# The formation energy of crystals that contain magnesium and a search for a target value

We look for a formation energy of −2.10 eV/atom, within 0.10 eV/atom, among 10 crystals that contain magnesium. The formation energy is calculated with r2SCAN+D3(BJ)-ATM in the unnamed plane-wave code, one candidate at a time.

From earlier calculations, each candidate has a known mean nearest-neighbour distance. The table collects them.

```
candidate          mean nearest-neighbour distance (Å)
Mg4VO5 (I4/m)                                   2.0819
MgZn4O5 (Imm2)                                  1.9624
MgTe (rock salt)                                2.9578
MgZr2O5 (Cmcm)                                  2.0232
MgZn2O3 (P3m1)                                  1.9631
MgZnAl4O8 (F-43m)                               1.9143
MgZn3Cd2O6 (P31m)                               1.9873
MgGeSb2 (I-42d)                                 2.6846
Mg3CdTe4 (P-4m2)                                2.7898
Mg2SiGeP4 (I-4)                                 2.3268
```

To choose, we use what earlier results show for crystals that contain magnesium. Those with a larger mean nearest-neighbour distance mostly have a higher formation energy as well.

We begin with MgGeSb2 and get −0.12 eV/atom.

Too high. The next candidate should have a smaller mean nearest-neighbour distance. We choose MgZn3Cd2O6, whose mean nearest-neighbour distance is 1.9873 Å, and get −1.67 eV/atom.

This is too high, so we go to a crystal with a smaller mean nearest-neighbour distance. That is MgZnAl4O8, with 1.9143 Å. Its result is −3.11 eV/atom.

A linear estimate through the last two points gives a mean nearest-neighbour distance of about 1.9655 Å. Among the remaining crystals, MgZn2O3 is nearest (1.9631 Å). We get −2.05 eV/atom.

So the search ends here, after four runs. This is the crystal we wanted.